**Finding a match for a specified effective electron mass among crystals that contain magnesium**

To find a crystal among 11 crystals that contain magnesium whose effective electron mass equals 0.099 mₑ within 0.006 mₑ, we calculated the effective electron mass candidate by candidate using PBE+D3 in SIESTA 5.4.2. Prior to these calculations, the crystal structures were relaxed with PBEsol. Earlier calculations provide the band gap for each candidate, and these values are collected in the following table.

```
candidate,structure,band gap (eV)
MgZn2CdO4,P3m1,0.637
MgHg2PbS4,P3m1,0.787
Mg5ZnO6,C2/m,3.761
MgHg4S5,I-4m2,0.305
MgZn4S5,R3m,2.584
Mg2ZnCdO4,P-4m2,1.469
MgZn3HgS5,R3m,1.208
MgTe,zinc blende,2.589
MgCdTe2,P-4m2,1.642
MgCd4Se4S,Imm2,1.103
MgCd3Te4,P-43m,1.252
```

Earlier results for crystals that contain magnesium link a larger band gap to a larger effective electron mass in most cases, and this tendency served as a guide in choosing among them.

For the first candidate, MgCdTe2, we obtain an effective electron mass of 0.129 mₑ.

This is above the target, so we turned to a crystal with a smaller band gap, namely MgCd3Te4 (1.252 eV), which gives 0.101 mₑ.

Its value matches the target of 0.099 mₑ within the tolerance, so this is the crystal that was sought.